For Al3AsN2 (I-4m2) I look for the biaxial strain in the (001) plane that brings the volume per atom to 13.759 Å³, give or take 0.010 Å³, using r2SCAN in the unnamed code. The settings available to me are -1.5, -0.75, 0, +0.75 and +1.5 %, and no others.

First run at 0 %: 13.663 Å³.

The value so far is too low. Since stretching a crystal usually gives it more volume, I moved to +0.75 %, which gives 13.718 Å³.

From a straight line through the last two runs the target should lie at about +1.31 %. At +1.5 %, the closest I can use, I get 13.764 Å³.

The result matches the target of 13.759 Å³ closely enough, so I end the search.